**Searching crystals that contain tin for a given band gap**

Target: a band gap of 1.0 eV, within 0.1 eV. Candidates: 11 crystals that contain tin. Each is calculated in turn with TPSS in VASP. The structures used here are PBE relaxations. The mean atomic mass of each candidate is already known:

| candidate | mean atomic mass (u) |
|---|---|
| SnPb2S3 (P2_1/m) | 104.9 |
| Cd2Sn2TeSe3 (Pmmm) | 103.3 |
| SiSnSe4 (P2) | 77.1 |
| Ge3Sn (P3m1) | 84.1 |
| Sr2HfSnO6 (Fm-3m) | 56.8 |
| Cu3Au3Sn2 (Pm) | 127.4 |
| Sr2TiSnO6 (Fm-3m) | 43.8 |
| CsRbSnCl6 (F-43m) | 61.1 |
| SnPbO3 (Amm2) | 74.8 |
| Sr2ZrSnO6 (Amm2) | 48.1 |
| Ge3Sn7C2 (P3m1) | 89.4 |

In earlier results for crystals that contain tin, mean atomic mass and band gap mostly move in opposite directions. A candidate with a higher mean atomic mass is therefore expected to have a smaller band gap.

Starting with Sr2HfSnO6 gives 3.9 eV. The last result is too high. A higher mean atomic mass points to SnPb2S3 (104.9 u), which gives 0.3 eV. Linear estimate: a mean atomic mass of about 95.5 u. Nearest remaining candidate: Ge3Sn7C2, at 89.4 u. Result: 0.0 eV. The result of Ge3Sn7C2 is further from the target, not closer. So more than the mean atomic mass is at work. The search goes on. Since the value is too low, SnPbO3 is tried next for its lower mean atomic mass of 74.8 u. It gives 1.0 eV. This is the crystal that was looked for, so the search ends.